Adjusting the biaxial strain in the (001) plane to bring MgF2 (rutile) to a target minimum direct gap

MgF2 (rutile): which biaxial strain in the (001) plane gives a minimum direct gap of 7.05 eV, to within 0.01 eV? Calculations with PBEsol in VASP 6.6.1 should answer this. We are restricted to -3, -2, -1 and 0 %. Any other setting cannot be run.

At 0 % the result is 6.92 eV.

A value below the target at the end of the range leaves only one direction open. The run with -1 % comes next and gives 6.98 eV.

A straight line through the last two runs reaches the target at about -2.2 %. Nearest available setting is -2 %, which gives 7.05 eV.

That meets the target of 7.05 eV within tolerance. No further runs needed.